Search over pressure for a prescribed mean nearest-neighbour distance in W5Mo3 (P2)

Calculations with AM05 in SIESTA were used to find the pressure that brings the mean nearest-neighbour distance of W5Mo3 (P2) to 2.7087 Å within 0.0020 Å. Within this data set, the setting takes the values 0, 4, 8, 12 and 16 GPa only.

The first run, at 8 GPa, gives 2.6974 Å. The value obtained so far is too low, and pressure usually brings the atoms closer together. The search therefore moved to 0 GPa, where the result is 2.7202 Å. The last two results, connected by a straight line, meet the target at about 4.0 GPa. At 4 GPa, the closest available setting, the result is 2.7084 Å. This is within the tolerance, and the search ends after three runs.